# Screening crystals that contain oxygen for a chosen volume per atom

Our task is to find, among 12 crystals that contain oxygen, a crystal with a volume per atom of 11.11 Å³, within 0.40 Å³. Each candidate is calculated in turn with PBE+D4, using CP2K 2026.2.

The mean atomic mass of each candidate is known beforehand and is listed below.

| candidate | structure | mean atomic mass (u) |
|---|---|---|
| CuSbSeO | R3m | 70.07 |
| Zn3CdO4 | Amm2 | 46.57 |
| SiO2 | rutile | 20.03 |
| Sr2CuBr2O2 | I4/mmm | 61.51 |
| RbKBi2O4 | C2 | 75.82 |
| Cu2BiSbO4 | P2_1/m | 65.23 |
| CuO | P4_2/mmc | 39.77 |
| AgBiO2 | P4mm | 87.21 |
| LuGaO3 | Cm | 58.54 |
| LiAlO2 | P3m1 | 16.48 |
| LuPO4 | P6_222 | 44.99 |
| Mg5ZnO6 | Cmmm | 23.57 |

Among crystals that contain oxygen, a higher mean atomic mass has mostly gone together with a larger volume per atom in earlier results. We use this trend to decide which candidate to try next.

Beginning with LiAlO2, we find a volume per atom of 10.00 Å³.

As the last result is too low, we pick Mg5ZnO6, whose mean atomic mass of 23.57 u is higher, and find 9.73 Å³.

The rule of thumb fails for Mg5ZnO6, whose result lies further from the target, and this reminds us that the mean atomic mass is not the only influence. We carry on with the search. Since the value is too low, the search turns to a higher mean atomic mass, choosing CuO (39.77 u). It gives 11.08 Å³.

The result lies close enough to the target of 11.11 Å³, and this crystal is therefore the one sought.